### Finding the strain along [010] under uniaxial stress that gives LaCuS2 (P2_1/c) a chosen minimum direct gap

Using PBE+U in VASP 6.6.1, we search for the strain along [010] under uniaxial stress at which the minimum direct gap of LaCuS2 (P2_1/c) comes to 1.53 eV, allowing a deviation of 0.01 eV. The crystal structures used here come from an earlier relaxation with PBEsol. We can run the calculation only at -2, -1, 0, +1 and +2 %.

The search opens with a run at +1 %. It yields 1.48 eV.

Too low a value and only one run leave the direction open. A second calculation at 0 % returns 1.53 eV. This lies within the tolerance, and the search ends after two runs.